We want the mean nearest-neighbour distance of PtSnSe2S2 (single layer) to equal 2.4804 Å, within 0.0010 Å. The setting we vary is the biaxial strain in its plane. Each run is a PBE calculation in GPAW 26.7.0. Only the following settings can be chosen for a run: -1.2, 0, +1.2 and +2.4 %.

First we try 0 %. We obtain 2.4891 Å.

The current value is too high. Here the physics helps, since stretching a crystal usually moves its atoms apart. The next setting is therefore -1.2 %. It gives 2.4808 Å. The result is close enough to the target of 2.4804 Å. We can stop the search now.